Finding the biaxial strain in the (001) plane that gives CoNiSiGe (Pm) a target density

We search for the biaxial strain in the (001) plane that brings the density of CoNiSiGe (Pm) to 7.17 g/cm³ within 0.01 g/cm³, using MACE-MPA-0 in MACE. Runs are available at -1, -0.5, 0, +0.5 and +1 % and at no other setting.

Our first run uses -0.5 % and returns 7.23 g/cm³. With the value too high, the study turns to the side that the physics favours, because stretching a crystal usually lowers its density. It runs 0 % and obtains 7.20 g/cm³. Drawing a straight line through the last two results places the target near +0.50 %. We take +0.5 %, the nearest setting we can use, and obtain 7.17 g/cm³. The run at +0.5 % gives 7.17 g/cm³, which meets the target of 7.17 g/cm³. The search takes three runs.